Question: at which biaxial strain in the (0001) plane does the mean nearest-neighbour distance of Zn3Te2Se (P3m1) reach 2.5965 Å, within 0.0020 Å? Calculations with SevenNet-0 in SevenNet are used to answer it. The available settings are restricted to -2, -1, 0, +1 and +2 %.

The search starts at 0 %, which gives 2.5893 Å. With the result too low, the search turns to the side indicated by physics: stretching a crystal usually moves its atoms apart. Accordingly, +2 % is run next and returns 2.6056 Å.

A straight line through the last two runs reaches the target at about +0.9 %. The nearest available setting is +1 %, which gives 2.5978 Å. That lies within the tolerance, so no further run is needed. Total: three runs.

The table that follows summarizes every run, in the order in which it was made.

```
strain (%)  mean nearest-neighbour distance (Å)
0                                        2.5893
2                                        2.6056
1                                        2.5978
```